The question is which of 14 films that contain palladium has a maximum atomic spin moment of 1.5 μB, within 0.1 μB. The maximum atomic spin moment is calculated with PBEsol in Quantum ESPRESSO, one candidate at a time. From earlier calculations we already know the mean nearest-neighbour distance of each candidate:

```
candidate,crystal structure,film,mean nearest-neighbour distance (Å)
MnPdTe2(10-10),P-3m1,14.3 Å,2.743
CoNiPd2(110),Pmmm,8.5 Å,2.497
Fe2PdPt(110),Pmmm,6.5 Å,2.595
CoNi2Pd2(110),I4mm,5.6 Å,2.461
NiPd(10-10),R-3m,4.6 Å,2.428
CoPd(11-20),WC type,7.9 Å,2.420
Mn2Ni3Pd3(111),–,"8 Å, Pd at the surface",2.468
CrPdSiSb(10-10),–,"7 Å, Si at the surface",2.515
CoPdO2(11-20),R-3m,4.2 Å,1.858
Co6Pd(100),C2/m,3.9 Å,2.325
Ni2Pd(11-20),CdI2 type,3.9 Å,2.383
CrPdSb2(10-10),P-3m1,3.5 Å,2.646
FePd(11-20),R-3m,8.0 Å,2.532
Co3Pd(100),Imm2,3.9 Å,2.349
```

Among films that contain palladium, a larger mean nearest-neighbour distance has mostly gone together with a larger maximum atomic spin moment in earlier results, and we can use that to pick candidates.

The calculation for Co3Pd(100), the first candidate, gives 2.0 μB. We are above the target, so I chose Co6Pd(100), which has a smaller mean nearest-neighbour distance (2.325 Å). The calculation gives 2.0 μB. The result is above the target, so I moved to a crystal with a smaller mean nearest-neighbour distance, namely CoPdO2(11-20) (1.858 Å). That gives 1.5 μB. So this crystal is the one, found after three runs.